Calculations with PBEsol in GPAW are used to find out at which thickness of a film with (101) faces the work function of FePt (P4/mmm) equals 5.13 eV, within 0.01 eV. Only the following settings are available for runs: 4.4, 8.7, 13.1 and 17.5 Å.

We begin at 17.5 Å and obtain 5.18 eV.

The result at the extreme setting exceeds the target, which leaves settings on a single side. Of these, 8.7 Å is the next to run, and it returns 5.13 eV.

The value falls within the tolerance, so no further runs are needed. In all, the search took two runs.